## Screening crystals that contain phosphorus for a target effective electron mass

The goal is an effective electron mass of 0.438 mₑ, with a tolerance of 0.010 mₑ. We go through 8 crystals that contain phosphorus one at a time and calculate the effective electron mass with LDA in Quantum ESPRESSO 7.5. Earlier calculations give the minimum direct gap of each candidate, as listed below.

```
candidate,structure,minimum direct gap (eV)
KGe3P3,Pmc2_1,1.36
CaCd2P2,P-3m1,0.88
LiGe3P3,Pmc2_1,1.00
Ga2InP3,I-4m2,1.16
AlIn2As2P,Cm,0.64
K5AuAsP,P6_3mc,0.62
P3N5,Imm2,3.18
NaGe3P3,Pmc2_1,1.32
```

The choice follows a trend in earlier results for crystals that contain phosphorus: where the minimum direct gap is larger, the effective electron mass is mostly larger as well.

A calculation on LiGe3P3 opens the search and returns 0.384 mₑ.

To bring the result up toward the target, we choose a larger minimum direct gap: NaGe3P3 with 1.32 eV, giving 0.367 mₑ.

The result for NaGe3P3 moves away from the target, against the rule of thumb, so the minimum direct gap does not decide the outcome alone. The search continues. Since the value is too low, the next choice is KGe3P3, with a larger minimum direct gap of 1.36 eV. The calculation returns 0.434 mₑ.

The search therefore ends with this crystal as the one sought.